# Which of the crystals that contain niobium had the wanted formation energy

Which of 13 crystals that contain niobium had a formation energy of −1.43 eV/atom, within 0.10 eV/atom? The formation energy was calculated for one candidate at a time with MACE-MPA-0 in MACE 0.3.16. The mean nearest-neighbour distance of the candidates had been calculated before, and the values appear in the table below.

```
candidate           mean nearest-neighbour distance (Å)
TiNbN2 (R-3m)                                     2.139
Zr2NbSnO8 (Amm2)                                  2.059
HfTi2Nb3C5N (Cm)                                  2.189
TaNb7N8 (P2/m)                                    2.175
Sr2ScNbO6 (P4/mmm)                                2.161
Nb2AsP (P-6m2)                                    2.549
NbCuS3 (C2/m)                                     2.258
TiNbO4 (I-4m2)                                    2.012
Nb3AlCo8 (C2/m)                                   2.482
HfTiNb2Si8 (Imm2)                                 2.522
Ta4NbMoC2N4 (P3m1)                                2.215
NbIrSi (Pnma)                                     2.503
Hf4NbN5 (I4/mmm)                                  2.226
```

This rule held for crystals that contain niobium in earlier results: those with a larger mean nearest-neighbour distance mostly had a higher formation energy. It shaped the order of the search.

1. The search began with Zr2NbSnO8, which gave −2.81 eV/atom.
2. Too low, and the search moved to a larger mean nearest-neighbour distance, choosing NbCuS3 (2.258 Å), which gave −0.51 eV/atom.
3. According to a linear estimate, the target corresponded to a mean nearest-neighbour distance of about 2.178 Å. The best match left was TaNb7N8, at 2.175 Å, giving −0.95 eV/atom.
4. Fitting a straight line to the two latest results gave a mean nearest-neighbour distance of about 2.084 Å. The nearest remaining candidate, TiNbN2 with 2.139 Å, yielded −1.39 eV/atom.

The match was close enough to −1.43 eV/atom, and the search among the crystals ended with this one.